Runs with PET-OMat-S in UPET 0.3.1 are used to locate the biaxial strain in the (0001) plane at which the volume per atom of ScGaN2 (P3m1) equals 13.04 Å³, within 0.04 Å³. Available settings for the runs: -3, -1.5, 0, +1.5 and +3 %. No other values can be run.

Run 1, at 0 %, gives 13.23 Å³. Value too high at this point. Because stretching a crystal usually gives it more volume, the correction points toward -1.5 %. Run at -1.5 %: 13.03 Å³. The target was 13.04 Å³, and this result is within tolerance. Done.